The search covers 8 crystals of three elements and stops at one whose refractive index at 589 nm is 2.316, within 0.100. Calculations use WC in Elk, one candidate per run. These calculations start from structures relaxed with another method, HSE06. For each candidate, the band gap is already known from earlier calculations:

```
candidate         structure  band gap (eV)
CaHF           half-Heusler          4.536
CaHF                 P4/nmm          2.465
MgSiAs2               I-42d          1.120
Mg3ZnS4               P-43m          2.788
LaAlO3     cubic perovskite          3.459
Mg2ZnAs2               P3m1          0.452
CaHF                 P4_222          3.250
CaHF                  P-43m          3.599
```

In crystals of three elements, the refractive index at 589 nm is mostly lower when the band gap is larger, as earlier results show. The search uses this trend to pick candidates. First calculated is CaHF (P-43m). Its refractive index at 589 nm comes out as 1.830. Too low. The next candidate, CaHF (P4_222), has a smaller band gap of 3.250 eV and gives 1.839. Since the value is below the target, a crystal with a smaller band gap is chosen next. This is Mg3ZnS4, at 2.788 eV, and it gives 2.371. This crystal meets the target of 2.316, found after three runs.